PBEsol calculations in GPAW 26.7.0 are used to find at which biaxial strain in the (0001) plane the strain normal to the plane of ZrWC2 (P-6m2) equals -0.377 %, within 0.070 %. The accessible settings are limited to -2, -1, +1 and +2 %, and no intermediate values can be run.

Starting at -1 %, the result is 0.353 %. At this stage the value is too high. Given that a crystal that is stretched in a plane usually gets thinner across it, +2 % is the setting to try next, and it gives -0.691 %. From a linear estimate through the last two runs, the target lies near +1.1 %. The run at +1 %, the closest available, gives -0.359 %. This meets the target of -0.377 % within the tolerance, and no further runs are needed after three runs.